So here's the problem: of 11 films with (010) faces that contain boron, which one has a maximum atomic spin moment of 2.7 μB, to within 0.1 μB? We'll compute the maximum atomic spin moment one candidate at a time, with PBEsol in GPAW. Each candidate's mean nearest-neighbour distance is already known from earlier calculations, and the table shows them.

| candidate | crystal structure | film | mean nearest-neighbour distance (Å) |
|---|---|---|---|
| MnFeB2(010) | Pmc2_1 | 12.1 Å | 1.936 |
| FeCoB2(010) | Pmc2_1 | 3.9 Å | 1.861 |
| FeB(010) | Pnma | 8.8 Å | 1.928 |
| FeNiB2(010) | Pmc2_1 | 7.8 Å | 1.908 |
| FeB4(010) | Pnnm | 5.3 Å | 1.730 |
| Fe3Ni5Pd2B10(010) | – | 7 Å, Pd at the surface | 1.917 |
| Mn2GaB(010) | Pmn2_1 | 6.5 Å | 2.095 |
| FeCoB(010) | Ima2 | 10.0 Å | 2.039 |
| CrFeB2(010) | Pmc2_1 | 12.2 Å | 1.930 |
| Fe3Co2Ni5B10(010) | – | 7 Å, Co at the surface | 1.925 |
| Mn2Fe3Ni5B10(010) | – | 7 Å, Mn at the surface | 1.922 |

Among films with (010) faces that contain boron, a larger mean nearest-neighbour distance has mostly gone with a larger maximum atomic spin moment in earlier results, so we can use the mean nearest-neighbour distance as a guide.

So we try FeB4(010) first, and the maximum atomic spin moment is 0.5 μB. We're under the target, so the next candidate should have a larger mean nearest-neighbour distance. MnFeB2(010) has 1.936 Å, and it comes out at 2.0 μB. Using a straight line through the two latest results, we'd want a mean nearest-neighbour distance of about 2.032 Å. Among those left, FeCoB(010) is nearest at 2.039 Å, and its result is 2.5 μB. A straight line through the last two results puts the target at a mean nearest-neighbour distance of about 2.080 Å. Of the crystals left, Mn2GaB(010) comes nearest with 2.095 Å, and it gives 2.7 μB. This result falls within the tolerance, which makes this crystal the one being looked for.